### Finding the share of Y replaced by Bi that gives YCuO2 (R-3m) the wanted lattice parameter c

For YCuO2 (R-3m), the task is to tune the share of Y replaced by Bi until the lattice parameter c is 17.25 Å to within 0.02 Å. The calculations were done with PBEsol in VASP. Runs are limited to 0, 33.3, 66.7 and 100 %, and no other settings are available.

I started at 0 % and got 16.93 Å.

That first value was too low, and because it came from the setting at the edge of the range, there's just one direction left to try. 66.7 % came next and gave 17.19 Å.

Right direction, not enough distance. Going further to 100 % gives 17.24 Å.

That's within the tolerance, so the search is done.